The aim is to find the strain along [1-100] under uniaxial stress at which the minimum direct gap of LiAlO2 (R-3m) equals 7.113 eV to within 0.020 eV. Calculations were performed with SCAN in GPAW. The calculations used crystal structures that had been relaxed with PBE. The computed settings are restricted to 0, +0.8, +1.6 and +2.4 %.

Starting at +0.8 %, the calculation gives 7.015 eV. Too low. With only one run, the direction is unknown, so +1.6 % was tried next. The result is 6.905 eV. Drawing a straight line through the last two points places the target at about +0.09 %. The run at 0 %, the nearest available setting, gives 7.101 eV. This is within the tolerance, and the search ends after three runs.

The following table lists all runs in chronological order.

\begin{tabular}{lr}
\hline
strain (\%) & minimum direct gap (eV) \\
\hline
0.8 & 7.015 \\
1.6 & 6.905 \\
0 & 7.101 \\
\hline
\end{tabular}